## Which share of Pb replaced by Sn gives PbSe (rock salt) the wanted lattice parameter a

The lattice parameter a of PbSe (rock salt) should come to 6.028 Å, within 0.008 Å. The question is which share of Pb replaced by Sn achieves this, and TPSS calculations in VASP 6.6.1 settle it. Runs were possible at a fixed set of values, namely 0, 25, 50, 75 and 100 %.

The search begins at 25 %, which gives 6.160 Å. The value is too high. One run cannot tell us the direction, so we try 0 % next. The result is 6.199 Å. The step took the value further from the target. So we try 50 %, on the opposite side. There the value is 6.120 Å. That was the right direction, just too short a step. So we push on to 100 %. The result is 6.031 Å. This meets the target closely enough, and the search ends.